A maximum zone-centre phonon frequency without LO shift of 761.83 cm⁻¹, within 30.00 cm⁻¹, is the target of this search among 12 crystals of space group C2. For each candidate, the maximum zone-centre phonon frequency without LO shift is obtained from a separate MACE-MPA-0 calculation in MACE 0.3.16. Values of mean nearest-neighbour distance from earlier calculations are given for each candidate in the following table.

| candidate | mean nearest-neighbour distance (Å) |
|---|---|
| Si2GeO6 | 1.645 |
| TaNb3N4 | 2.224 |
| Zr6HfGeO16 | 2.007 |
| ZnAl2P2I2 | 2.438 |
| CsCrP2Se7 | 2.397 |
| ScB3O6 | 1.447 |
| KInP2O7 | 1.713 |
| Li6HS2I | 2.218 |
| GaWP | 2.483 |
| AuPd5C2 | 2.098 |
| CuAuSi4Sn4 | 2.572 |
| Al2Cu2SeS3 | 2.311 |

The choice of candidates is guided by earlier results for crystals of space group C2, in which a larger mean nearest-neighbour distance mostly goes with a lower maximum zone-centre phonon frequency without LO shift.

1. For CsCrP2Se7, the first candidate, the calculated maximum zone-centre phonon frequency without LO shift is 397.47 cm⁻¹.
2. A smaller mean nearest-neighbour distance is sought in the next candidate because the last result lies below the target. This leads to Zr6HfGeO16, with 2.007 Å, which gives 722.24 cm⁻¹.
3. The last result falls short of the target. A candidate with a smaller mean nearest-neighbour distance is therefore calculated: KInP2O7 (1.713 Å), which yields 1046.36 cm⁻¹.

The search was concluded without a match after three runs. Based on the results obtained and the rule used to guide the search, the sought crystal is expected to have a mean nearest-neighbour distance between 1.713 Å and 2.007 Å, but none of the untried candidates falls within this range. The closest result was obtained for Zr6HfGeO16, with 722.24 cm⁻¹.